## On finding a specified band gap among crystals of space group R-3m that contain nitrogen

The question is which of 10 crystals of space group R-3m that contain nitrogen has a band gap of 2.0 eV, within 0.1 eV. The band gap is calculated for one candidate at a time with revPBE in SIESTA 5.4.2.

For each candidate, the table below gives the formation energy obtained in previous calculations.

| candidate | formation energy (eV/atom) |
|---|---|
| Sc3InN4 | -1.41 |
| ScAlN2 | -1.54 |
| ZrGeN2 | -0.62 |
| ScInN2 | -0.82 |
| ZrTiN2 | -1.76 |
| YGaN2 | -0.82 |
| Zr5HfN8 | -1.66 |
| ScGaN2 | -0.97 |
| ZrWN2 | -0.83 |
| GaAlN2 | -0.60 |

Within crystals of space group R-3m that contain nitrogen, those with a higher formation energy have in earlier results mostly shown a larger band gap. The next candidate is chosen with this in mind. The search begins with ZrWN2. Its band gap is 0.0 eV. Too low a result calls for a higher formation energy. The candidate GaAlN2, at -0.60 eV/atom, gives 2.0 eV. This is the crystal that was looked for, and the search stops here.